**Finding a crystal with the right minimum direct gap among crystals of four elements**

The task is to find, among 13 crystals of four elements, a crystal with a minimum direct gap of 1.04 eV, to within 0.10 eV, calculating one candidate at a time with r2SCAN in the unnamed code.

From earlier calculations we already know the mean nearest-neighbour distance of each candidate, which is listed here:

| candidate | structure | mean nearest-neighbour distance (Å) |
|---|---|---|
| TiZnCu2S4 | I-42m | 2.297 |
| KCaLuH6 | P-6m2 | 2.253 |
| Zr2GeSnO8 | I-42m | 1.946 |
| MgCd4Te4Se | R3m | 2.772 |
| K4GeCS6 | P-62m | 2.347 |
| Rb2SiI5Br | I4mm | 2.909 |
| Sc2Ge2Te4Se | Cm | 2.745 |
| RbKAs2F12 | P-1 | 1.887 |
| YAlInN3 | P3m1 | 2.241 |
| Al3In2As2P3 | R3m | 2.432 |
| MgZnSn4O10 | Amm2 | 2.009 |
| Cd2Sn2AsP3 | C2 | 2.548 |
| ZrHf2SiO8 | R3m | 2.037 |

For crystals of four elements, earlier results show that the mean nearest-neighbour distance and the minimum direct gap mostly move in opposite directions, with a larger mean nearest-neighbour distance going along with a smaller minimum direct gap, and that guides the search. First up is Rb2SiI5Br, which gives 0.53 eV. The value is too low. The next choice is therefore Sc2Ge2Te4Se, which has a smaller mean nearest-neighbour distance of 2.745 Å, and its result is 1.17 eV. Following a straight line through the last two results lands at a mean nearest-neighbour distance near 2.778 Å. MgCd4Te4Se, at 2.772 Å, is the nearest remaining match, and it gives 1.03 eV. So this is the crystal we were looking for.